## Finding the share of As replaced by P at which TaAs (I4_1md) attains a chosen bulk modulus

I sought the share of As replaced by P at which the bulk modulus of TaAs (I4_1md) reaches 203.33 GPa within 1.00 GPa, using PET-OMat-S calculations in UPET 0.3.1. Calculations can be carried out only at the following settings: 0, 25, 50, 75 and 100 %.

The initial calculation at 0 % resulted in 174.80 GPa. My first run, at an end of the range of settings, fell short of the target. With every remaining setting on one side of it, I continued with 50 % and obtained 190.50 GPa. A straight line through the last two runs reaches the target at about 91 %. The nearest available setting is 100 %, which gave 206.02 GPa. The target lies between the results at 50 % and 100 %, so I next ran at 75 %, between the two, and obtained 203.17 GPa. This lies within the tolerance around the target of 203.33 GPa, so I ended the search after four runs.